The biaxial strain in the (010) plane at which the density of WGeO4 (Pnna) attains 6.862 g/cm³, to within 0.010 g/cm³, is to be determined. For this purpose, calculations are carried out with PET-OMAD-S using UPET 0.3.1. The settings open to calculation are restricted to -1, -0.5, 0, +0.5 and +1 %.

The first run, at +1 %, gives 6.703 g/cm³. The value obtained so far is too low. Since stretching a crystal usually lowers its density, the next run is made at +0.5 %, which gives 6.754 g/cm³. A straight line drawn through the last two points meets the target at about -0.56 %. The next run is carried out at the nearest available setting, -0.5 %, with the result 6.864 g/cm³. The deviation from the target of 6.862 g/cm³ is within the tolerance, so the search stops here, after three runs in all.